Take Ta6CN2 (C2/m). We change its biaxial strain in the (001) plane until the volume per atom is 13.61 Å³, within 0.03 Å³. The calculations are PBEsol, done in CP2K. There are runs at -2.4, -1.2, 0, +1.2 and +2.4 %. Those are the only settings we can use.

Start with 0 %. The value comes out at 13.29 Å³.

Right now we are too low. From physics, stretching a crystal usually gives it more volume. So the next run should use +1.2 %. That run gives 13.44 Å³.

The last two runs define a straight line. That line reaches the target around +2.6 %. So we go to +2.4 %, which gives 13.59 Å³.

This is close enough to 13.61 Å³. We are done, after three runs.